Which of 13 crystals that contain lead comes to a minimum direct gap of 0.99 eV, within 0.10 eV, was determined through successive LDA calculations in GPAW 26.7.0, one candidate per run.

Values of the volume per atom from earlier calculations are available for all candidates and are given in the table.

```
candidate,volume per atom (Å³)
HfTiPb2O6 (P4/mmm),12.7
ZrSnPb2O6 (Fm-3m),13.4
PbF2 (fluorite),16.3
Ba3Pb2 (P4_32_12),38.0
PbTiO3 (P4mm),12.1
CsPbBr2Cl (P4/mmm),36.9
NbAlPb2O6 (Fm-3m),11.6
BaZr2PbO6 (Pmm2),14.1
BaHf2PbO6 (Amm2),13.9
RbKPb2Cl6 (P4/mmm),33.2
RbCuPb2Cl6 (P4/mmm),31.0
SnPbTe2 (R-3m),31.1
SnPbO3 (cubic perovskite),13.0
```

Among crystals that contain lead, a larger volume per atom has in earlier results mostly gone with a smaller minimum direct gap, which served as a guide in choosing the next candidate.

The first candidate is NbAlPb2O6, whose minimum direct gap comes out as 2.56 eV. The result lies above the target, and the search moves to a larger volume per atom. For RbCuPb2Cl6 (31.0 Å³) the calculation yields 1.01 eV. Its result meets the target of 0.99 eV within the tolerance, which identifies it as the crystal sought.